The search covers 9 crystals that contain cadmium, and ends when a candidate with a maximum zone-centre phonon frequency without LO shift of 559 cm⁻¹, within 20 cm⁻¹, is found. Each r2SCAN calculation is done in the unnamed plane-wave code.

Earlier calculations give the following mean nearest-neighbour distance for the candidates:

| candidate | structure | mean nearest-neighbour distance (Å) |
|---|---|---|
| In2CdTe4 | I-4 | 2.821 |
| CdZnS2 | P3m1 | 2.398 |
| CdSnSe2 | P4/mmm | 2.923 |
| Cd2HgSeS2 | Cm | 2.565 |
| Mg2ZnCdO4 | P4/mmm | 2.198 |
| MgCdHg3Te5 | Imm2 | 2.828 |
| ZnCdTe2 | Pmc2_1 | 2.696 |
| ZnCdO2 | P3m1 | 2.015 |
| Cd2TeS | P3m1 | 2.622 |

The choice is guided by earlier results for crystals that contain cadmium: in these, the maximum zone-centre phonon frequency without LO shift is mostly lower where the mean nearest-neighbour distance is larger.

The first candidate is MgCdHg3Te5, with a maximum zone-centre phonon frequency without LO shift of 261 cm⁻¹. As the result is too low, the search moves to a smaller mean nearest-neighbour distance, choosing CdZnS2 (2.398 Å). This gives 340 cm⁻¹. The value is below the target. The next candidate has a smaller mean nearest-neighbour distance: ZnCdO2, at 2.015 Å, which gives 566 cm⁻¹. With this result the crystal sought has been found, and the search ends.